Finding the pressure that gives Al2SiO5 (P-1) the wanted minimum direct gap

At which pressure does Al2SiO5 (P-1) have a minimum direct gap of 5.815 eV? We accept a deviation of 0.010 eV. The calculations use PBEsol in VASP. Pick the setting from this list: 0, 1.5, 3 and 4.5 GPa. Other values cannot be run.

Run 1 is at 1.5 GPa. We get 5.730 eV.

Too low. With only one run, the direction is unknown. So we try 0 GPa next and get 5.645 eV.

A linear estimate from the last two runs gives about 3.0 GPa. The nearest setting available is 3 GPa. There we get 5.811 eV.

We are close enough to 5.815 eV now, so we stop. In total we made three runs.

The next table shows every run described above, in order.

| pressure (GPa) | minimum direct gap (eV) |
|---|---|
| 1.5 | 5.730 |
| 0 | 5.645 |
| 3 | 5.811 |